I wanted to find the pressure at which LaVO4 (I4_1/amd) had a lattice parameter a of 7.336 Å, to within 0.005 Å, and ran LDA calculations in CP2K 2026.2 to find it. I was limited to runs at 0, 1.5, 3 and 4.5 GPa, so no intermediate settings were tried.

The starting point was 0 GPa, and the run there gave 7.374 Å. The result so far was too high, and pressure usually shortens the lattice parameters. That pointed to 3 GPa as the next setting, which gave 7.307 Å. Drawing a straight line through the last two results put the target at roughly 1.7 GPa, so I ran the closest available setting, 1.5 GPa. It gave 7.339 Å. With that run inside the tolerance, the search was complete after three runs.